### A target Young's modulus among crystals that contain gold

We search 12 crystals that contain gold for a Young's modulus of 85.94 GPa, within 5.00 GPa, calculating one candidate after another with PBE as implemented in Quantum ESPRESSO. Each candidate's mean nearest-neighbour distance has been calculated before, and the values are gathered here.

```
candidate,structure,mean nearest-neighbour distance (Å)
Be5Au,F-43m,2.28
AuPt,WC type,2.82
Al2Au,antifluorite,2.62
AuSn3,Cu3Au type,3.28
AuPd,P4/mmm,2.86
ZnAu3,Cu3Au type,2.89
K5AuSb2,R-3m,3.25
YAuSn,half-Heusler,2.92
In2Au,antifluorite,2.89
YAu,CsCl type,3.12
AuPt,R-3m,2.85
AgAuSn,I4/mmm,2.82
```

Looking at earlier results for crystals that contain gold, a larger mean nearest-neighbour distance usually comes with a lower Young's modulus. The search makes use of this.

1. First up is Al2Au, which gives 101.47 GPa.
2. The last result is too high, which points to a crystal with a larger mean nearest-neighbour distance. For AuPt (WC type), with 2.82 Å, we get 133.44 GPa.
3. Here the trend fails: AuPt (WC type) lands further from the target, so factors other than the mean nearest-neighbour distance must play a part. The search goes on. With the result above the target, we try YAuSn, whose mean nearest-neighbour distance of 2.92 Å is larger. Its result is 101.68 GPa.
4. Since the result is above the target, the next candidate should have a larger mean nearest-neighbour distance. We pick YAu (3.12 Å), which gives 86.91 GPa.

This crystal fits the target of 85.94 GPa, which ends the search.